The question here is at which biaxial strain in the (001) plane the volume per atom of W2MoO9 (Cmmm) reaches 14.893 Å³, within 0.040 Å³. We answer it with PBEsol calculations in VASP 6.6.1. Only a fixed set of settings is available for runs, namely -2.25, -1.5, -0.75 and 0 %.

The first result, at 0 %, is 15.019 Å³.

The value so far is too high. Since stretching a crystal usually gives it more volume, the next setting to try is -0.75 %, and it gives 14.807 Å³.

So the target of 14.893 Å³ is bracketed by two neighbouring settings, -0.75 % and 0 %, without either being close enough. The closest result is 14.807 Å³, for -0.75 %. A linear estimate between the two puts the crossing at about -0.45 %.